# Looking through crystals that contain aluminium for a given Grüneisen parameter

Among 13 crystals that contain aluminium, we want the one that reaches a Grüneisen parameter of 1.835, within 0.060. We compute the Grüneisen parameter with PBEsol in VASP 6.6.1, one crystal after another.

Earlier calculations already give the bulk modulus of each candidate, so we list them here.

| candidate | bulk modulus (GPa) |
|---|---|
| Al3NiPtRh (P4mm) | 195 |
| LiAlGe (half-Heusler) | 60 |
| AlMo (Cmmm) | 190 |
| AlRh (CsCl type) | 213 |
| BaSr2Al3Ge3H3 (R3) | 52 |
| LuAl2 (cubic Laves) | 89 |
| AlInP2 (R3m) | 76 |
| AlMoB (Cmcm) | 221 |
| AlGaCdS4 (I-4) | 41 |
| Al2BP3 (P3m1) | 98 |
| AlGa2P3 (I-4m2) | 86 |
| Al2InSb3 (Imm2) | 50 |
| Al2InAsP2 (P3m1) | 74 |

If we look at earlier results for crystals that contain aluminium, a higher bulk modulus mostly comes with a larger Grüneisen parameter. We choose the next candidate with that in mind. We start with AlRh, and its Grüneisen parameter comes out at 1.948. The result is above the target, so we go for a lower bulk modulus. With Al3NiPtRh, at 195 GPa, we get 2.315. With Al3NiPtRh, we move further from the target instead of closer. So bulk modulus doesn't decide everything, and we go on. Since we're above the target, we try AlMo, with its lower bulk modulus of 190 GPa. It gives 1.829. That matches what we want, so this crystal is our answer.